### A target shear modulus among crystals of space group Pmn2_1

We search 12 crystals of space group Pmn2_1 for a shear modulus of 25.49 GPa, within 4.00 GPa, calculating one candidate after another with MACE-MPA-0+D3(BJ) in MACE. The table shows the formation energy of every candidate, taken from earlier calculations.

| candidate | formation energy (eV/atom) |
|---|---|
| CdBi2O6 | -1.02 |
| GaAlN2 | -1.09 |
| Sb2SeSI2 | -0.53 |
| ScInO3 | -2.61 |
| GaAlP2 | -0.49 |
| HfGeO4 | -2.77 |
| In2TeSe | -0.38 |
| AlHO2 | -2.52 |
| LiGaS2 | -1.05 |
| GaInSe2 | -0.55 |
| InAlN2 | -0.75 |
| WMoTeS3 | -0.73 |

Among crystals of space group Pmn2_1, a higher formation energy has mostly gone with a lower shear modulus in earlier results. That guides which candidate we try. For GaAlN2, the first candidate, the shear modulus is 107.73 GPa. Above the target, so a higher formation energy is next: In2TeSe with -0.38 eV/atom. Result: 12.46 GPa. Drawing a line through the last two points, the target sits near a formation energy of -0.48 eV/atom. GaAlP2 comes closest with -0.49 eV/atom and gives 41.76 GPa. After three runs, the picture is this: the rule points to a formation energy somewhere from -0.49 eV/atom to -0.38 eV/atom, and we have no untried candidate inside that range. The nearest result came from In2TeSe, with 12.46 GPa.